Finding the biaxial strain in its plane that gives PtSnS4 (single layer) a chosen mean nearest-neighbour distance

At which biaxial strain in its plane does the mean nearest-neighbour distance of PtSnS4 (single layer) reach 2.420 Å, within 0.001 Å? This section answers the question with PET-OMat-S+D3(BJ) calculations in UPET. You may choose only among -1, 0, +1 and +2 %, since no other settings can be run.

The first run, at 0 %, gives 2.427 Å. We know that stretching a crystal usually moves its atoms apart. With the current value too high, this points to −1 % as the next setting, which gives 2.420 Å. With this result close enough to 2.420 Å, the search ends after two runs.